Among 15 films that contain silicon, a crystal with a work function of 4.515 eV within 0.070 eV is sought. The candidates are calculated one after another with PBEsol in the unnamed code. Earlier calculations provide the mean nearest-neighbour distance for each candidate, as summarized below.

<table>
<tr><th>candidate</th><th>crystal structure</th><th>film</th><th>mean nearest-neighbour distance (Å)</th></tr>
<tr><td>Rh2SiGe(010)</td><td>Pmc2_1</td><td>12.9 Å</td><td>2.3691</td></tr>
<tr><td>Co3Ru2Si5(110)</td><td>P4/mmm</td><td>6.1 Å</td><td>2.3650</td></tr>
<tr><td>CoSi2(110)</td><td>fluorite</td><td>5.6 Å</td><td>2.2761</td></tr>
<tr><td>TiRu2Si(110)</td><td>Heusler</td><td>6.3 Å</td><td>2.5143</td></tr>
<tr><td>CdSiBi2(110)</td><td>I-42d</td><td>6.9 Å</td><td>2.7055</td></tr>
<tr><td>HfPtSi2(010)</td><td>Pmn2_1</td><td>17.1 Å</td><td>2.5218</td></tr>
<tr><td>MnFeCoSi(110)</td><td>–</td><td>8 Å, Fe at the surface</td><td>2.3492</td></tr>
<tr><td>PtIrSiGe(010)</td><td>Pmc2_1</td><td>18.2 Å</td><td>2.4176</td></tr>
<tr><td>Zr2SiGe(100)</td><td>Pmn2_1</td><td>5.7 Å</td><td>2.5779</td></tr>
<tr><td>Cu2SiTe3(100)</td><td>Imm2</td><td>8.4 Å</td><td>2.5090</td></tr>
<tr><td>TiPtSi(010)</td><td>Pnma</td><td>5.7 Å</td><td>2.4395</td></tr>
<tr><td>LaFeSi(100)</td><td>P4/nmm</td><td>8.1 Å</td><td>2.4309</td></tr>
<tr><td>MnCo2Si(110)</td><td>Heusler</td><td>7.9 Å</td><td>2.3488</td></tr>
<tr><td>La2Sc4Pt9Si6(010)</td><td>–</td><td>13 Å, La at the surface</td><td>2.5285</td></tr>
<tr><td>NiPt5SiGe3(010)</td><td>Amm2</td><td>5.2 Å</td><td>2.4086</td></tr>
</table>

Earlier results for films that contain silicon show that those with a larger mean nearest-neighbour distance mostly have a smaller work function. This trend was used to guide the choice of candidates.

A value of 4.827 eV is found for the first candidate, MnFeCoSi(110). This result is too high, so a crystal with a larger mean nearest-neighbour distance is taken next: NiPt5SiGe3(010), with a mean nearest-neighbour distance of 2.4086 Å. It gives 5.111 eV. For NiPt5SiGe3(010), the result departs from the target rather than approaching it, which shows that the mean nearest-neighbour distance does not fully determine the outcome. The search proceeds. To lower the result, a crystal with a larger mean nearest-neighbour distance is selected: TiRu2Si(110) (2.5143 Å). Its calculation yields 4.501 eV. The target of 4.515 eV is reached within the tolerance, and the search was completed after three runs with this crystal.